## Selecting one of the crystals of four elements by its formation energy

Aim: to find which of 13 crystals of four elements has a formation energy of -0.8657 eV/atom, within 0.1000 eV/atom. The formation energy is calculated with MACE-MPA-0 in MACE, one candidate at a time.

The table below lists the mean nearest-neighbour distance of each candidate, taken from earlier calculations.

| candidate | structure | mean nearest-neighbour distance (Å) |
|---|---|---|
| ZnCdSn2Sb4 | I-4 | 2.7410 |
| Ti2GaCuO6 | R3 | 1.9224 |
| PdIr3SiGe | Pmma | 2.4950 |
| Sr2NbBiO6 | Amm2 | 2.0538 |
| SmNiPtSi2 | I4mm | 2.4933 |
| HfWSiGe | Pmmm | 2.6316 |
| AlInBAs3 | P3m1 | 2.3368 |
| CsKTl2O2 | P-1 | 2.5132 |
| Sr2NbBiTe6 | P-3m1 | 3.0085 |
| TaNbAsP | Pc | 2.5483 |
| La3GeN3O2 | Fmm2 | 2.1547 |
| Sc2Hf4FeSb2 | Amm2 | 2.7839 |
| TaNbAl2O8 | Pnc2 | 1.9054 |

Earlier work on crystals of four elements shows that a larger mean nearest-neighbour distance is mostly found together with a higher formation energy, and this is used to direct the search.

The first candidate is TaNbAl2O8, and its formation energy comes out at -3.0020 eV/atom. Since the value lies below the target, HfWSiGe is chosen for its larger mean nearest-neighbour distance of 2.6316 Å. Its result is -0.0583 eV/atom. Linear estimate from the last two results: a mean nearest-neighbour distance of about 2.4324 Å. The closest candidate left is SmNiPtSi2, at 2.4933 Å, which gives -0.8702 eV/atom. The result matches the target of -0.8657 eV/atom, so this crystal is the one looked for, found after three runs.